At which biaxial strain in the (0001) plane does the in-plane stress of Co2Cu3 (R-3m) equal −14.4 GPa, within 1.0 GPa? The question is answered by MACE-MPA-0 calculations in MACE 0.3.16. No settings other than -3, -1.5, +1.5 and +3 % are accessible to calculation.

The first run, at +1.5 %, gives 5.1 GPa. At this stage the result was too high. It is known that more stretching needs more tensile stress. Accordingly, the search moved to −1.5 %, where the calculated value was −6.3 GPa. A straight line through the last two runs reaches the target at about −3.6 %. The nearest available setting, −3 %, gives −14.0 GPa. This satisfies the tolerance. In total the search comprised three runs.